### Screening crystals that contain platinum for their longitudinal speed of sound

This section describes a search among 14 crystals that contain platinum for a longitudinal speed of sound of 5.30 km/s, allowing 0.06 km/s. Candidates are calculated one at a time with PBEsol in VASP 6.6.1. As a starting point, earlier calculations supply the volume per atom of each candidate, summarised below.

| candidate | structure | volume per atom (Å³) |
|---|---|---|
| Fe2Ni3Pt | P4/mmm | 11.59 |
| Al3PtRu2 | Cmmm | 13.40 |
| ZnAgPt2 | Pmmm | 14.91 |
| Pt3Sn | Cu3Au type | 16.07 |
| PdPtSi2 | Pmn2_1 | 14.72 |
| InPt2Ir | P4/mmm | 15.67 |
| AlPt3 | Cu3Au type | 14.52 |
| Pd2PtTe6 | R-3 | 24.04 |
| PtRhIr2 | I4/mmm | 14.15 |
| MgTiPt2 | P4/mmm | 15.21 |
| YPtP | half-Heusler | 20.10 |
| CoPt | Pmma | 12.92 |
| Al3Pt2 | P-3m1 | 15.87 |
| InPt5P | P4/mmm | 15.54 |

Earlier results for crystals that contain platinum show that those with a larger volume per atom mostly have a lower longitudinal speed of sound. We use this to guide the choice among the candidates.

The search opens with Al3PtRu2, which gives 6.22 km/s. We are above the target, so a crystal with a larger volume per atom comes next. For Al3Pt2, with 15.87 Å³, the value is 5.29 km/s. This crystal therefore meets the target of 5.30 km/s within the tolerance, and the search ends after two runs.